## Finding the strain along [001] under uniaxial stress that gives CaS (rock salt) the wanted volume per atom

Which strain along [001] under uniaxial stress gives CaS (rock salt) a volume per atom of 22.72 Å³, within 0.03 Å³? Calculations with PBEsol in VASP 6.6.1 settle this. Only -2, -1, 0, +1 and +2 % are available as settings for the runs.

Our first run uses 0 % and returns 22.41 Å³. The current value is too low. Physics tells us that stretching a crystal usually gives it more volume. On that basis we pick +1 % next and get 22.57 Å³. The linear estimate from the last two runs points to about +1.9 %, so we run the nearest setting, +2 %, and get 22.73 Å³. With this result inside the tolerance, the search is complete.